**Looking through crystals of space group I-4 for a given band gap**

This entry searches 12 crystals of space group I-4 for one with a band gap of 7.454 eV, allowing 0.200 eV. I calculate candidates in turn with PBE+D3, using CP2K 2026.2. The following table shows the mean nearest-neighbour distance of the candidates, as obtained in earlier calculations.

```
candidate,mean nearest-neighbour distance (Å)
Cu2SnPbTe4,2.690
BPO4,1.488
AlGaIn2N4,1.982
ZnGa2S4,2.307
ZnIn2Te4,2.724
BaSrAu4O8,2.127
LiIn2AgSe4,2.553
BAsO4,1.525
AlPO4,1.578
AlInCu2Se4,2.443
AlInCu2S4,2.308
AlInCu2Te4,2.622
```

Among crystals of space group I-4, the mean nearest-neighbour distance and the band gap have mostly moved in opposite directions in earlier results: where the mean nearest-neighbour distance is larger, the band gap is usually smaller. The search uses this as a guide.

AlGaIn2N4 is calculated first and gives 0.926 eV.

The value falls short, so I move to BAsO4, where the mean nearest-neighbour distance is smaller (1.525 Å). It gives 4.363 eV.

Too low, so I pick BPO4, whose mean nearest-neighbour distance is smaller at 1.488 Å. Its result is 7.317 eV.

The search is complete after three runs, since this crystal is the one that was looked for.